Looking through crystals of space group Cm for a given estimated Vickers hardness

We search 11 crystals of space group Cm for an estimated Vickers hardness of 3.27 GPa, within 0.10 GPa, calculating one candidate at a time with MACE-MPA-0 in MACE.

From earlier calculations we already have the formation energy of each candidate, and we put them in a table.

| candidate | formation energy (eV/atom) |
|---|---|
| Al4AsP3 | -0.60 |
| Al4In2As5P | -0.40 |
| Si3GeSn2 | 0.11 |
| AlGa2In3Sb6 | -0.13 |
| AlGa2In3As6 | -0.30 |
| AlGa2In3P6 | -0.34 |
| AlIn5P6 | -0.29 |
| Al2Ga2InAs2P3 | -0.43 |
| Al4SbAsP2 | -0.44 |
| AlIn6As7 | -0.27 |
| In3SbAs2 | -0.19 |

Here the formation energy helps us. For crystals of space group Cm, earlier results show that a higher formation energy mostly means a lower estimated Vickers hardness, so we pick candidates accordingly.

The first candidate is AlGa2In3As6, which gives 3.67 GPa.

The result is above the target, so we go for a higher formation energy. With AlIn6As7, at -0.27 eV/atom, we get 3.32 GPa.

That matches what we want, so this crystal is our answer.